We want to find, among 8 crystals of space group C2/m, a crystal with a band gap of 2.61 eV, allowing 0.10 eV either way. The band gap is calculated one candidate after another with HSE06@PBE in GPAW 26.7.0. The crystal structures used here had been relaxed beforehand with another method, PBEsol.

The mean atomic mass is already known for every candidate and is listed in the table below.

| candidate | mean atomic mass (u) |
|---|---|
| Sr2ZrHfO6 | 54 |
| Li2ZnGeO4 | 27 |
| Ca2BiSbO6 | 51 |
| ZrSi3O8 | 25 |
| MgZn2CdSn2O8 | 45 |
| LaTaPb2O6 | 83 |
| Rb2TeSe4 | 88 |
| Mg2ZnCdO4 | 36 |

For crystals of space group C2/m, earlier results indicate that mean atomic mass and band gap mostly run against each other. A higher mean atomic mass tends to mean a smaller value of band gap, and we let this steer the search.

The first candidate is ZrSi3O8, and its band gap comes out as 5.20 eV. Since the result is too high, we choose LaTaPb2O6, whose mean atomic mass of 83 u is higher. The calculation gives 2.89 eV. We are above the target and therefore move to a higher mean atomic mass. For Rb2TeSe4, at 88 u, we find 1.46 eV. We now check whether any candidate remains worth computing. The results collected so far, interpreted through the rule that guided the search, indicate that the wanted crystal has a mean atomic mass between 83 u and 88 u. Among the untried candidates there is none with a mean atomic mass in that range, so the search for 2.61 eV ends here after three runs. The closest value we reached was 2.89 eV, belonging to LaTaPb2O6.